Calculations with SevenNet-0+D3(BJ), run in SevenNet 0.13.0, were set up to find the biaxial strain in the (0001) plane at which the density of SnS2 (CdI2 type) reached 4.60 g/cm³, give or take 0.01 g/cm³. Only a fixed set of settings was available for the simulations: -2.4, -1.2, 0, +1.2 and +2.4 %.

The initial run was made at −1.2 % and gave 4.53 g/cm³.

The value so far was too low. Since stretching a crystal usually lowers its density, the next run used −2.4 %, which gave 4.60 g/cm³.

That settled it. The result lay within the tolerance, and two runs had been enough.